# LaScO3 (Pnma): setting the strain normal to the plane by changing the biaxial strain in the (001) plane

At which biaxial strain in the (001) plane does the strain normal to the plane of LaScO3 (Pnma) reach -1.087 %, within 0.200 %? Calculations with MACE-MPA-0 in MACE answer this. Only the values -2.4, -1.2, +1.2 and +2.4 % can be sampled in the calculations.

The starting point is -1.2 %. It gives 0.964 %.
The value is too high at this point. We moved to +2.4 %, since a crystal that is stretched in a plane usually gets thinner across it. The new value is -1.940 %.
The last two runs, joined by a straight line, point to about +1.3 %. At +1.2 %, the nearest available setting, the result is -0.972 %.
The value is within the tolerance. No further runs are needed. The search took three runs.